The aim is to find the pressure that brings the band gap of Mg3ZnCd4Te8 (I-4m2) to 1.299 eV within 0.005 eV. We calculate this with PBEsol in GPAW. We compute this quantity only at 0, 0.5, 1 and 1.5 GPa.

At 0 GPa, the calculation yields 1.187 eV. The search starts at one end of the range, where the value turns out too low. The remaining settings all lie on one side, and the run with 1 GPa returns 1.261 eV. From a linear estimate, the target lies at about 1.51 GPa. The nearest setting we can use is 1.5 GPa, and it yields 1.297 eV. The result meets the tolerance, and no further runs are needed.